We search for the strain along [010] under uniaxial stress that brings the density of YTaO4 (P2/c) to 7.396 g/cm³. The tolerance is 0.008 g/cm³. All runs use PBE in VASP 6.6.1. Runs are possible only at -2, -1, 0, +1 and +2 %.

We start at -1 %. The result is 7.378 g/cm³. So far the result is too low. Since stretching a crystal usually lowers its density, the next run uses -2 %. The result is 7.419 g/cm³. Neither -2 % nor -1 % gives a result within the tolerance. Their results lie on either side of 7.396 g/cm³. Of the two, -1 % comes closer, with 7.378 g/cm³. A straight line through both results meets the target at about -1.4 %.